Screening crystals that contain nitrogen for a target formation energy

This study searches among 14 crystals that contain nitrogen for one with a formation energy of −1.4766 eV/atom, to within 0.0600 eV/atom, calculating candidates one by one with PBEsol in Quantum ESPRESSO 7.5.

For each candidate, the volume per atom has been computed before. The following table lists these values.

```
candidate           volume per atom (Å³)
MgGePb2N4 (Aem2)                    15.2
HfTi4V2N7 (R3m)                      9.4
ScAlN2 (P4/mmm)                      9.9
B7P2N5 (I-4m2)                       7.3
AlIn5N6 (P31m)                      14.5
CrWN2 (P-6m2)                        9.1
TiNbN2 (P-6)                        10.8
Sc2AlGa3N6 (P31m)                   12.1
Ta2N3 (Pnma)                         9.8
RuWN (P4/nmm)                       11.4
Ti2NbVCr2N6 (P3m1)                   9.1
Al5As4N (R3m)                       20.2
InBAsN (P3m1)                       14.8
YSc2InN4 (P2/m)                     12.3
```

Previous work on crystals that contain nitrogen indicates that a larger volume per atom usually accompanies a higher formation energy. This relation helps decide which candidate to try next.

The first calculation, for ScAlN2, yields a formation energy of −1.5651 eV/atom.

The value is below the target. The next candidate therefore has a larger volume per atom: TiNbN2, at 10.8 Å³, gives −1.4654 eV/atom.

Its result matches the target of −1.4766 eV/atom within the tolerance, so the search stops after two runs with this crystal.